**Target band gap in crystals that contain germanium**

The band gap of 11 crystals that contain germanium is calculated one by one with HSE06@PBE (GPAW) until one reaches 3.367 eV within 0.100 eV. Before the runs, all structures had been relaxed with r2SCAN. Table of candidates with mean atomic mass, known in advance:

```
candidate,mean atomic mass (u)
ZrGeO4 (R-3m),38.0
SiGe2SnO8 (Pmm2),35.0
Ge2SnS3 (Cm),60.0
SiGeSnO6 (P1),35.0
MgGeP2 (Pna2_1),39.7
Ag2GePbO4 (P-6m2),69.9
Si4GeSnN8 (Pm),29.7
GeSnO4 (P2_1/c),42.6
Zr3Ge3N8 (R3),43.1
GeSnO4 (P321),42.6
K6Au2Si5Ge3 (Pm),61.7
```

For crystals that contain germanium, earlier results give a trend: where the mean atomic mass is higher, the band gap is mostly smaller. The choice of candidates follows this.

1. First candidate: Ag2GePbO4. Band gap: 1.264 eV.
2. Below target, so lower mean atomic mass next: Ge2SnS3, mean atomic mass 60.0 u, gives 0.420 eV.
3. Against the heuristic: Ge2SnS3 is further from the target. Mean atomic mass is not all that counts. Continuing. To bring the result up, ZrGeO4 is calculated next, with a lower mean atomic mass of 38.0 u. It gives 6.285 eV.
4. Too high, so the search moves to a higher mean atomic mass. Zr3Ge3N8, with 43.1 u, gives 3.364 eV.

This crystal fits. No further candidates checked.